The task is to determine at which biaxial strain in the (010) plane the volume per atom of TaNbVCN2 (Amm2) comes to 10.869 Å³ within 0.040 Å³. Each run is a PET-OMat-S calculation in UPET. The setting cannot be varied freely here, because results can be obtained at -3, -1.5, 0, +1.5 and +3 % and at no other values.

At -1.5 %, the starting point, the result is 10.786 Å³. At this stage the value is too low. It is known that stretching a crystal usually gives it more volume, and so the setting 0 % should bring the value closer to the target. The run gives 10.976 Å³. The search therefore ends without a setting that satisfies the tolerance. Between the neighbouring settings -1.5 % and 0 % the result passes through the target of 10.869 Å³, but neither run lands close enough to it. The best we can offer is -1.5 %, with 10.786 Å³. Interpolating linearly between the two results, we would expect to reach the target at about -0.8 %.